The task is to find, among 10 films that contain aluminium, a crystal with a surface energy of 1.624 J/m², within 0.030 J/m². The surface energy is computed for one candidate after another, using EAM in LAMMPS 22 Jul 2025. Earlier calculations give the mean nearest-neighbour distance of each candidate. The table below lists these values.

\begin{tabular}{lrrr}
\hline
candidate & crystal structure & film & mean nearest-neighbour distance (Å) \\
\hline
MgAl2(010) & Cmmm & 12.6 Å & 2.855 \\
Al5CoNi4(110) & P4/m & 18.3 Å & 2.440 \\
AlFe2Co3(110) & P4/mmm & 8.1 Å & 2.445 \\
Al7Ni(11-20) & P-6m2 & 5.7 Å & 2.651 \\
Al3Ag(111) & Cu3Au type & 9.3 Å & 2.819 \\
Al6Co(100) & C2/m & 4.3 Å & 2.515 \\
AlAg(11-20) & WC type & 8.8 Å & 2.768 \\
Al4Ag(10-11) & R-3m & 7.5 Å & 2.757 \\
Al2Ni(100) & C2/m & 6.3 Å & 2.558 \\
Al4Cu3(100) & C2/m & 8.8 Å & 2.552 \\
\hline
\end{tabular}

Earlier results for films that contain aluminium show a trend. Those with a larger mean nearest-neighbour distance mostly have a lower surface energy. We use this to guide the choice.

The first candidate is MgAl2(010). Its surface energy comes out as 0.721 J/m². We are below the target. We therefore move to a smaller mean nearest-neighbour distance. The candidate Al4Cu3(100) has 2.552 Å and gives 1.217 J/m². Too low. Next comes AlFe2Co3(110), with a smaller mean nearest-neighbour distance of 2.445 Å. It yields 1.689 J/m². That value is too high. A larger mean nearest-neighbour distance should help, so we try Al6Co(100) (2.515 Å). The result is 1.622 J/m². That is close enough to 1.624 J/m². This crystal is our answer.